For Ba3ZrTi2O9 (P4mm), we look for the pressure at which the lattice parameter a comes to 3.934 Å, allowing a deviation of 0.006 Å. Each run uses PBEsol in VASP. Calculations are available only at the following settings: 0, 5, 10, 15 and 20 GPa.

A first calculation at 5 GPa returns 4.021 Å. Physics tells us that pressure usually shortens the lattice parameters. With the current value too high, the search moves to 15 GPa, which gives 3.960 Å. A straight line through the last two runs reaches the target at about 19.3 GPa. The nearest available setting is 20 GPa, which gives 3.933 Å. We have reached the target of 3.934 Å within the tolerance, so we stop.

The table below lists every run described above, in the order in which it was made.

\begin{tabular}{lr}
\hline
pressure (GPa) & a (Å) \\
\hline
5 & 4.021 \\
15 & 3.960 \\
20 & 3.933 \\
\hline
\end{tabular}